Out of 12 crystals that contain vanadium, the aim was to find one with a density of states near the Fermi level of 0.571 states/eV per atom, allowing 0.040 states/eV per atom. Candidates were calculated one after another with LDA in VASP. The calculations started from structures that had been relaxed with PBEsol.

The mean atomic mass of each candidate was already known and was listed in the table below.

| candidate | structure | mean atomic mass (u) |
|---|---|---|
| TiV | I4_1/amd | 49.40 |
| VFe | CsCl type | 53.39 |
| V2SiSnH2 | Pmm2 | 41.78 |
| Hf3V2 | P3m1 | 127.47 |
| VCrB7C | Pm | 19.06 |
| V4Co4N | Imm2 | 50.39 |
| TaV2C2 | P6_3/mmc | 61.37 |
| VBO3 | R-3c | 21.95 |
| VSi2 | P6_422 | 35.70 |
| VGe2 | P6_222 | 65.40 |
| VPt3 | I4/mmm | 159.05 |
| V2MnFe | P4/mmm | 53.17 |

Among crystals that contain vanadium, earlier results showed that the density of states near the Fermi level was mostly higher where the mean atomic mass was higher. The search followed this trend.

Starting with V2MnFe, we found a density of states near the Fermi level of 1.051 states/eV per atom. The last value exceeded the target, so VCrB7C, with its lower mean atomic mass of 19.06 u, was calculated next, giving 0.117 states/eV per atom. According to a straight line through the two latest points, the target corresponded to a mean atomic mass near 35.64 u. We chose VSi2, whose mean atomic mass of 35.70 u came closest, and obtained 0.595 states/eV per atom. This crystal met the target within the tolerance, and the search ended after three runs.